At what thickness of a film with (11-20) faces does the electron affinity of CaCu2S2 (P-3m1) come to 2.419 eV (within 0.005 eV)? To find out, we ran r2SCAN calculations in the unnamed plane-wave code. The available settings are 3.8, 7.7, 11.5 and 15.4 Å, and no others can be run.

The first result, at 3.8 Å, is 2.337 eV.

The first run already used the setting at one end of the range, and the result came out too low. That leaves only the settings on one side, so the next run uses 7.7 Å, which gives 2.417 eV. The target of 2.419 eV is met within the tolerance, and the search ends here.